# Search across films with (10-10) faces for a given surface energy

This workflow searches 8 films with (10-10) faces for a surface energy of 1.31 J/m², accepting results within 0.05 J/m². Each candidate is calculated in turn with PBE in VASP.

Values of mean nearest-neighbour distance from earlier calculations are available for all candidates:

<table>
<tr><th>candidate</th><th>crystal structure</th><th>film</th><th>mean nearest-neighbour distance (Å)</th></tr>
<tr><td>Al6Co2CuIr3(10-10)</td><td>P-3m1</td><td>10.9 Å</td><td>2.4937</td></tr>
<tr><td>CdTe(10-10)</td><td>wurtzite</td><td>4.0 Å</td><td>2.7984</td></tr>
<tr><td>K3P(10-10)</td><td>P6_3/mmc</td><td>9.9 Å</td><td>3.1291</td></tr>
<tr><td>ZnO(10-10)</td><td>wurtzite</td><td>8.5 Å</td><td>1.9287</td></tr>
<tr><td>CuAuSb2(10-10)</td><td>P-3m1</td><td>7.5 Å</td><td>2.6620</td></tr>
<tr><td>MnBi(10-10)</td><td>NiAs type</td><td>7.5 Å</td><td>2.7921</td></tr>
<tr><td>AgAu(10-10)</td><td>R-3m</td><td>4.2 Å</td><td>2.8476</td></tr>
<tr><td>TaSiC2(10-10)</td><td>P6_3mc</td><td>5.6 Å</td><td>1.8931</td></tr>
</table>

Earlier results for films with (10-10) faces show that those with a larger mean nearest-neighbour distance mostly have a lower surface energy, and this guides the choice of the next candidate.

We begin with CuAuSb2(10-10), which gives 0.29 J/m². Since the value is too low, ZnO(10-10) is tried next because of its smaller mean nearest-neighbour distance of 1.9287 Å. Its result is 0.85 J/m². The result lies below the target. We therefore move to a smaller mean nearest-neighbour distance and try TaSiC2(10-10) (1.8931 Å), which gives 1.64 J/m². After three runs, the workflow stops without finding a suitable crystal. The rule that guided the search, taken together with the values obtained, places the required mean nearest-neighbour distance between 1.8931 Å and 1.9287 Å. No untried candidate lies within that interval. The nearest value came from TaSiC2(10-10), with 1.64 J/m².